Searching films with (11-20) faces for a target ionisation energy

Our goal is an ionisation energy of 5.212 eV, within 0.040 eV, among 11 films with (11-20) faces. We run vdW-DF2 in SIESTA 5.4.2 on one candidate at a time. Structure relaxation was done beforehand, using PBEsol. Earlier calculations give the band gap for each of the candidates, as listed below.

```
candidate         crystal structure    film  band gap (eV)
GaInN2(11-20)                  P3m1   5.0 Å          0.549
CsNiCl3(11-20)             P6_3/mmc  14.2 Å          0.747
CsKBr2(11-20)                 P-3m1   9.4 Å          3.995
GaInSbAs(11-20)                 R3m   6.5 Å          0.286
Sc3C2F(11-20)                 P-3m1   9.9 Å          0.539
AlGaInN3(11-20)                P3m1   6.5 Å          1.164
Al3SbAs2(11-20)                P3m1   8.3 Å          1.129
ZnCd2HgO4(11-20)               P3m1   3.5 Å          1.265
Mn2SeS(11-20)                  P3m1   4.0 Å          0.191
AlIn4Sb5(11-20)                 R3m   9.1 Å          0.786
InGaZnO4(11-20)                 R3m   8.3 Å          1.486
```

Among films with (11-20) faces, a larger band gap mostly goes with a higher ionisation energy, according to earlier results. That helps us decide which candidate to try.

1. The first candidate is ZnCd2HgO4(11-20), and its ionisation energy comes out as 5.476 eV.
2. The value is above the target, so we go to a smaller band gap. AlIn4Sb5(11-20), with 0.786 eV, gives 4.653 eV.
3. Drawing a straight line through the last two points, we expect the target near a band gap of 1.111 eV. We pick Al3SbAs2(11-20) (1.129 eV), the nearest remaining, and get 5.199 eV.

This is the one we were looking for, found after three runs.